Using Quantum ESPRESSO 7.5 at the PBEsol level, we search for the biaxial strain in the (11-20) plane that brings the volume per atom of TaNbC (P3m1) to 14.306 Å³ within 0.060 Å³. The accessible settings are limited to -3, -1.5, 0, +1.5 and +3 %.

At 0 %, the initial calculation yields 13.698 Å³.

At this stage the result is too low. It is known that stretching a crystal usually gives it more volume. The search therefore moves to +3 %, which yields 14.276 Å³. The result agrees with the target of 14.306 Å³ within the tolerance, and the search is complete.